Search among 11 crystals that contain vanadium for a minimum direct gap of 4.50 eV (tolerance 0.07 eV). Each candidate run separately, PBE0 in VASP. Geometry from a prior relaxation with r2SCAN.

Mean atomic mass of each candidate, already known:

```
candidate   structure  mean atomic mass (u)
TaVO5            Cmcm                  44.6
CaVAsO6            Cm                  29.1
Cs2BaV4O12     P4/mmm                  42.0
VZnAsO6            Cm                  31.9
Cs2SrV4O12     P4/mmm                  39.4
VAg3O4           C2/c                  54.8
V2O5             Pmmn                  26.0
VTl3Se4         I-43m                 122.5
LuVSe4       I4_1/amd                  90.3
MgVAsO6            Cm                  27.4
BiVO4        I4_1/amd                  54.0
```

The choice of candidates relies on earlier results for crystals that contain vanadium, in which a higher mean atomic mass has mostly come with a smaller minimum direct gap. Start with LuVSe4: 1.80 eV. This is too low, so the next candidate has a lower mean atomic mass: MgVAsO6, with 27.4 u. It gives 4.65 eV. Linear estimate: mean atomic mass about 30.7 u. Closest remaining candidate VZnAsO6 (31.9 u): 4.54 eV. Accepted as the crystal looked for. Total: three runs.